This brief seeks the thickness of a film with (110) faces that brings the minimum direct gap of MgO (rock salt) to 2.736 eV within 0.005 eV, using r2SCAN+D4 in VASP. Structures come from an earlier relaxation with r2SCAN. Runs can be performed only at 6, 10.4, 14.9 and 19.3 Å.

The search starts at 10.4 Å, which gives 2.664 eV. Too low, but a single run cannot show which way to go. A second run at 6 Å gives 2.574 eV. Reversing direction, the next run at 14.9 Å returns 2.724 eV. The direction is right, the step too small. A run further on, at 19.3 Å, yields 2.736 eV. That is close enough to 2.736 eV, and the search finishes here.